**Effect of shear strain between [110] and [001] on the minimum direct gap of MgO (rock salt)**

The aim is to find the shear strain between [110] and [001] at which the minimum direct gap of MgO (rock salt) reaches 4.11 eV, within 0.01 eV. This is determined by calculations with PBE+D4 in CP2K 2026.2. No settings other than 0, +1.5, +3 and +4.5 % are accessible to calculation.

The first run, at 0 %, gives 4.30 eV.

At the limit of the range the value obtained was higher than required. The search therefore moves inward to +1.5 %, for which the calculation gives 4.24 eV.

A straight line through the last two runs reaches the target at about +4.8 %. The nearest available setting, +4.5 %, gives 4.11 eV.

As this is within the tolerance of the target value, no further runs were made. The search required three runs.